Which of 8 crystals of space group R3m has a mean nearest-neighbour distance of 2.618 Å, within 0.020 Å? Calculations with PBE+D3(BJ) in VASP are run for one candidate at a time. The mean atomic mass of each candidate needs no new calculation. It is given in the table below.

<table>
<tr><th>candidate</th><th>mean atomic mass (u)</th></tr>
<tr><td>BiSb3Te2Se4</td><td>114.53</td></tr>
<tr><td>SiPbAs2</td><td>96.28</td></tr>
<tr><td>CdI2</td><td>122.07</td></tr>
<tr><td>NaGaTeSe</td><td>74.82</td></tr>
<tr><td>ZrSeS</td><td>67.42</td></tr>
<tr><td>TiTeSe</td><td>84.81</td></tr>
<tr><td>MgCuPCl</td><td>38.57</td></tr>
<tr><td>Zn2NCl</td><td>45.05</td></tr>
</table>

Earlier results for crystals of space group R3m show that a higher mean atomic mass mostly goes with a larger mean nearest-neighbour distance. This trend guides the choice of candidates.

1. First, NaGaTeSe is examined. Its mean nearest-neighbour distance is 2.748 Å.
2. The target lies below this value. The next crystal should have a lower mean atomic mass, and ZrSeS, at 67.42 u, is chosen. Its result is 2.613 Å.

This crystal meets the target of 2.618 Å within the tolerance. Two runs were needed in total.